Among 11 crystals that contain magnesium, the aim is to find a crystal with a volume per atom of 33.664 Å³, within 0.700 Å³. Each candidate is calculated in turn, using PET-OMat-S in UPET.

The following table lists the known mean atomic mass of each candidate.

```
candidate    structure  mean atomic mass (u)
MgZnPb2Te4          Cm                126.81
Li2MgSn        Heusler                 39.22
MgZnHg3Te5        Imm2                132.95
MgCu2SiSe4       I-42m                 61.92
MgTi11Si8         P4/m                 38.78
MgPb2S3          P-3m1                 89.15
MgScGe2           Amm2                 53.63
MgCdHg2Te3S         Pm                119.09
Y3Mg4Sc          Im-3m                 51.11
MgCdHg2Te3S       Amm2                119.09
Mg3Ag2Se4        P-43m                 67.17
```

In earlier results for crystals that contain magnesium, crystals whose mean atomic mass is higher mostly have a volume per atom that is larger, which serves as a guide for the selection. For Y3Mg4Sc, the first crystal calculated, the volume per atom is 26.405 Å³. Since the result lies below the target, a crystal with a higher mean atomic mass is taken next: MgPb2S3, at 89.15 u, which gives 23.857 Å³. For MgPb2S3 the value moved away from the target, which the rule of thumb did not predict. The mean atomic mass therefore does not decide the outcome alone, and the search continues. With the last result too low, MgZnHg3Te5 is chosen next for its higher mean atomic mass of 132.95 u. Its calculation gives 34.847 Å³. The linear estimate from the last two results is a mean atomic mass of about 128.24 u. Among those left, MgZnPb2Te4 lies closest (126.81 u) and gives 34.875 Å³. Contrary to the rule of thumb, MgZnPb2Te4 lands further from the target, so the mean atomic mass cannot be the only factor. The search goes on. With the last result too high, MgCdHg2Te3S (Pm) is chosen next for its lower mean atomic mass of 119.09 u. Its calculation gives 33.331 Å³. The result matches the target of 33.664 Å³ within the tolerance, so the search stops with this crystal.